## Looking for the pressure that gives CoNiRu2Si8 (P2/m) the wanted mean nearest-neighbour distance

Looking for the pressure that puts the mean nearest-neighbour distance of CoNiRu2Si8 (P2/m) at 2.330 Å to within 0.001 Å, using PBE calculations in VASP. The available settings are limited to 0, 1.5, 3 and 6 GPa, and the answer must be sought among these.

Starting point 0 GPa, result 2.337 Å. The value so far is too high. Since pressure usually brings the atoms closer together, the next run uses 1.5 GPa, which gives 2.330 Å. This falls within the tolerance of the target, and the search ends after two runs.